# The shear strain between [110] and [001] required for a chosen mean nearest-neighbour distance in Ga2SbAs (P-4m2)

The mean nearest-neighbour distance of Ga2SbAs (P-4m2) depends on the shear strain between [110] and [001]. We seek the setting that gives 2.528 Å, within 0.001 Å, using calculations with PBEsol in GPAW. Only the settings 0, +1.12, +2.25 and +3.38 % may be used for runs. Intermediate values are not accessible.

At +2.25 %, the initial run gives 2.524 Å. The result lies below the target. To learn in which direction to move, we make a second run at +1.12 % and obtain 2.528 Å. This lies within the tolerance of the target, and the search ends here after two runs.